We search 10 crystals of four elements for one with a shear modulus of 13 GPa, within 2 GPa, and calculate each candidate in turn with SevenNet-0+D3(BJ) in SevenNet. We start from the mean nearest-neighbour distance of each candidate, which earlier calculations provide. These values appear in the table below.

```json
[
  {"candidate": "BaSrZr2O6 (Fm-3m)", "mean nearest-neighbour distance (Å)": 2.28},
  {"candidate": "Al2Ga2InP5 (Imm2)", "mean nearest-neighbour distance (Å)": 2.38},
  {"candidate": "Ti2BrN2Cl (Pmm2)", "mean nearest-neighbour distance (Å)": 2.17},
  {"candidate": "LiAgAu2Cl8 (P-1)", "mean nearest-neighbour distance (Å)": 2.37},
  {"candidate": "AlInCu2O4 (P2/m)", "mean nearest-neighbour distance (Å)": 1.90},
  {"candidate": "Cu2WP2Cl2 (Fmm2)", "mean nearest-neighbour distance (Å)": 2.28},
  {"candidate": "ScGaCu2O4 (C2/m)", "mean nearest-neighbour distance (Å)": 1.89},
  {"candidate": "Li6PIO5 (F-43m)", "mean nearest-neighbour distance (Å)": 1.88},
  {"candidate": "Sr2NiSeO6 (I4/m)", "mean nearest-neighbour distance (Å)": 2.01},
  {"candidate": "HfPtSnSe6 (P3m1)", "mean nearest-neighbour distance (Å)": 2.64}
]
```

The choice of candidates follows earlier results for crystals of four elements, in which those with a larger mean nearest-neighbour distance mostly show a lower shear modulus.

1. For Ti2BrN2Cl, the first candidate, we get 27 GPa.
2. This is too high, so we move to a crystal with a larger mean nearest-neighbour distance: BaSrZr2O6, with 2.28 Å. It gives 90 GPa.
3. The result for BaSrZr2O6 moves away from the target, against the rule of thumb, so the mean nearest-neighbour distance does not decide everything. We need a lower result, so we take HfPtSnSe6, with a larger mean nearest-neighbour distance of 2.64 Å. The calculation gives 14 GPa.

This crystal meets the target of 13 GPa, so the search ends after three runs.